I want the biaxial strain in the (001) plane that brings the volume per atom of CoNi2Pd3 (Amm2) to 13.63 Å³, within 0.02 Å³, and I find it through EAM calculations in LAMMPS. Runs are possible at 0, +1, +2 and +3 %, and at no settings outside this list.

Starting at 0 %, I get 13.23 Å³.

The value so far is too low. Since stretching a crystal usually gives it more volume, I moved to +1 %, which gave 13.36 Å³.

The straight line through the last two results crosses the target at about +3.1 %. At the nearest setting, +3 %, I get 13.62 Å³.

With that, the target is met and no further runs are needed.